The volume per atom of CaSeO3 (Pnma) is to be brought to 14.877 Å³, within 0.030 Å³, by varying the share of Se replaced by S. Each run is a PBE calculation in VASP 6.6.1. Only the settings 0, 25, 50, 75 and 100 % are available for runs.

At 75 % the first run gives 14.524 Å³. The result falls short of the target. A second run, at 100 %, shows the direction and gives 14.344 Å³. By a straight line through the last two points, the target lies at about 26 %. 25 % is nearest and gives 14.867 Å³. This matches the target of 14.877 Å³ within the tolerance, so the search ends after three runs.